Finding a wanted minimum direct gap among crystals that contain gallium

Which of 14 crystals that contain gallium has a minimum direct gap of 0.582 eV, within 0.090 eV? To answer this, the minimum direct gap is computed with LDA, using GPAW, for one candidate at a time. For each candidate, the volume per atom has already been calculated. These values are given in the table that follows.

```
candidate	volume per atom (Å³)
Al2Ga2AsP3 (Pm)	20.62
ScAlGaN3 (Imm2)	9.49
Al2GaInN4 (I-4)	11.61
Ga2InP3 (Imm2)	21.47
ZnGa2S4 (I-4)	19.82
GaBS2 (P-6m2)	16.51
GaAgO2 (R-3m)	11.70
GaAlP2 (I-42d)	20.09
ScGaN2 (P-4m2)	12.64
ScGa2N3 (P3m1)	12.23
Al3Ga5Se8 (P3m1)	23.63
Al2GaAs2P (P3m1)	21.57
GaInSe2 (P-3m1)	25.58
AlGa3O6 (Cm)	10.30
```

For crystals that contain gallium, earlier results show a general trend: where the volume per atom is larger, the minimum direct gap is mostly smaller. This trend guides the choice. The first candidate is Al2GaAs2P, whose minimum direct gap comes out as 1.385 eV. This is too high, so the next candidate should have a larger volume per atom: GaInSe2, with 25.58 Å³. It gives 0.384 eV. Drawing a straight line through the two most recent results points to a volume per atom near 24.79 Å³. Among the crystals left, Al3Ga5Se8, at 23.63 Å³, is nearest, and its result is 1.149 eV. The search ended without a match. Judging from the results so far and the rule that guided the search, the sought crystal should have a volume per atom between 23.63 Å³ and 25.58 Å³, but none of the untried candidates falls in that range. The closest result, 0.384 eV, belonged to GaInSe2.